**Required thickness of a film with (11-20) faces for a target surface energy in TiMoN2 (P-6m2)**

We need the thickness of a film with (11-20) faces that brings the surface energy of TiMoN2 (P-6m2) to 2.906 J/m², within 0.004 J/m². Runs are made with PBEsol in VASP. We can run at 4.3, 5.7, 7.1 and 8.5 Å and at no other setting.

First run, at 7.1 Å: 2.938 J/m². That is too high. One run does not show which way to go, so a second run is made at 4.3 Å. It gives 2.994 J/m². Wrong way. Switching to 8.5 Å gives 2.908 J/m². That meets the target of 2.906 J/m² within the tolerance. No further runs are needed.

For reference, each run is listed below in sequence.

<table>
<tr><th>thickness (Å)</th><th>surface energy (J/m²)</th></tr>
<tr><td>7.1</td><td>2.938</td></tr>
<tr><td>4.3</td><td>2.994</td></tr>
<tr><td>8.5</td><td>2.908</td></tr>
</table>